Among 11 crystals of space group R3, a crystal is sought whose minimum direct gap lies within 0.20 eV of 4.42 eV. The minimum direct gap is obtained candidate by candidate from GLLB-SC calculations in GPAW. The geometries were not relaxed in the present calculations. They had been relaxed earlier with PBEsol. Each candidate's mean atomic mass, known beforehand, is given in the following table.

| candidate | mean atomic mass (u) |
|---|---|
| AlGaIn2O6 | 42 |
| AlGa2InS6 | 47 |
| Al2GeSnO6 | 34 |
| ZnCdSi2S6 | 43 |
| AlInO3 | 38 |
| Al3GaO6 | 25 |
| AlInSn2O6 | 48 |
| NaLiNb2O6 | 31 |
| Cd6TeSeS4 | 84 |
| Zn6TeSeS4 | 61 |
| Sc2AlGaO6 | 28 |

For crystals of space group R3, a higher mean atomic mass has mostly been accompanied by a smaller minimum direct gap in earlier results. This relation is used to direct the search.

1. The search started from Al3GaO6, for which the calculated minimum direct gap is 7.73 eV.
2. Since the value exceeds the target, the next candidate was chosen with a higher mean atomic mass. This is AlGa2InS6, at 47 u, and the result was 2.30 eV.
3. From a linear estimate through the last two points, a mean atomic mass of about 38 u is expected to meet the target. AlInO3, with 38 u, lies closest, and it gave 4.86 eV.
4. The last two results, taken on a straight line, point to a mean atomic mass of approximately 40 u. This is best matched among the remaining crystals by AlGaIn2O6, with 42 u. The result was 4.31 eV.

The result matches the target of 4.42 eV, so this is the crystal that was looked for.